At what strain along [1-100] under uniaxial stress does HfS2 (CdI2 type) have a uniaxial stress of 2.6 GPa, within 0.3 GPa? This is determined by calculation, using PBE+D3(BJ) in GPAW 26.7.0. Only the settings -2, -1, +1 and +2 % are available for calculation.

A first calculation at -2 % yields -2.8 GPa. The result stands too low, and more stretching needs more tensile stress. On that basis -1 % is chosen next and gives -1.4 GPa. A straight line through the last two runs suggests +1.9 %. The nearest setting that can be used is +2 %, giving 2.7 GPa. The value falls within tolerance, which concludes the search after three runs.